This section searches for the strain along [001] under uniaxial stress at which AlGa3O6 (Cm) has a band gap of 4.15 eV, within 0.01 eV. The runs use HSE06@PBE in GPAW 26.7.0. The geometries come from an earlier relaxation with PBE. At present, the runs are limited to -0.75, 0, +0.75 and +1.5 %.

The first run, at 0 %, gives 4.19 eV. At this point the value is too high. To find out which way to go, a run at +1.5 % is added, and it gives 4.12 eV. Following a straight line through the last two points, the target should be reached near +0.86 %. At +0.75 %, the closest available setting, the result is 4.15 eV. With the target of 4.15 eV met within the tolerance, the search ends.